# Selection among crystals of space group R3m that contain copper by basal-plane product of resistivity and mean free path

Target: basal-plane product of resistivity and mean free path = 8.9 ×10⁻¹⁶ Ω m² ± 0.1 ×10⁻¹⁶ Ω m². Candidates: 11 crystals of space group R3m that contain copper. Method: PBEsol in VASP 6.6.1, one candidate per run. The Fermi velocity of each candidate is known from earlier calculations and is listed below.

```
candidate	mean Fermi velocity (×10⁵ m/s)
Al2CoCu	3.4
TiCuW2	2.9
Cu2AgPt	8.8
TiCuRu2	2.6
AlNiCu2	5.4
CoCu2Ag	4.1
AlCu2Ag	8.4
AlCoCu2	3.2
CoCuPt2	4.1
FeNi2Cu	2.9
NiCu2Ag	5.4
```

Rule from earlier results, limited to crystals of space group R3m that contain copper: a higher Fermi velocity mostly goes with a larger basal-plane product of resistivity and mean free path. This rule guides the choice.

CoCu2Ag is calculated first. Its basal-plane product of resistivity and mean free path is 7.7 ×10⁻¹⁶ Ω m². The value is below the target, which calls for a higher Fermi velocity. AlNiCu2, at 5.4 ×10⁵ m/s, gives 8.9 ×10⁻¹⁶ Ω m². This is the crystal sought. The search is complete after two runs.